At what share of In replaced by Al does the lattice parameter a of In5Sb2As3 (Cm) reach 14.631 Å, to within 0.050 Å? This question is addressed here by calculations with PBEsol in Quantum ESPRESSO. The set of settings at which calculations were possible is limited to 0, 20, 60, 80 and 100 %.

A first run is made at 20 %, giving 14.447 Å. The value lies below the target. To establish the direction in which to proceed, a second run is made at 80 %, with the result 13.942 Å. As the last step led away from the target, the next setting, 0 %, is chosen on the other side. It gives 14.657 Å. This value meets the target of 14.631 Å within the tolerance, so no further runs are required. The runs, when interpolated, suggest that the value would equal 14.631 Å exactly at about 2.5 %.